### Searching among crystals of four elements for a chosen band gap

Among 12 crystals of four elements, I looked for one with a band gap of 3.7 eV within 0.2 eV, calculating the band gap with PBEsol+D3 in GPAW 26.7.0 for one candidate at a time. I took the crystal structures from earlier relaxations performed with HSE06.

I list below the mean atomic mass of each candidate, which is known in advance.

```
candidate    structure  mean atomic mass (u)
AlGa3Ag4S8          C2                 57.76
InCdAgSe3           Cm                 95.34
Mg2InAgSe4       I-42m                 73.40
Bi4TeSO4          Cmmm                105.96
Li6SiSn2F18         P3                 24.04
Li6Si2SnF18         P3                 20.68
GaInAg2O4         P2/m                 58.03
Al4InSb4P          I-4                 74.08
InB4Sb4P           I-4                 67.61
Ba2BiSbO6          R-3                 70.14
Ba2Al3GaO8          P3                 39.52
Al4GaAsP4           Cm                 37.65
```

For crystals of four elements, previous results indicate that the band gap is mostly smaller when the mean atomic mass is higher. This guided my selection.

I began with Mg2InAgSe4 and found a band gap of 1.1 eV.

With the result too low, I selected Ba2Al3GaO8, which has a lower mean atomic mass of 39.52 u. It yielded 3.7 eV.

This agrees with 3.7 eV within the tolerance, so no further candidates needed to be examined.